Using the unnamed code with PBEsol, we search for the share of Te replaced by Se at which the lattice parameter a of HgTe (zinc blende) equals 6.143 Å to within 0.020 Å. For this question, results are available only for 0, 25, 50, 75 and 100 %.

At 50 %, the first calculation yields 6.324 Å.

That lies above the target. To see which direction helps, we add a run at 0 %, and obtain 6.510 Å.

If we draw a straight line through the last two results, it meets the target near 99 %. We therefore run at 100 %, the closest available setting, and obtain 6.133 Å.

With this, the target of 6.143 Å is met within the tolerance, and we stop.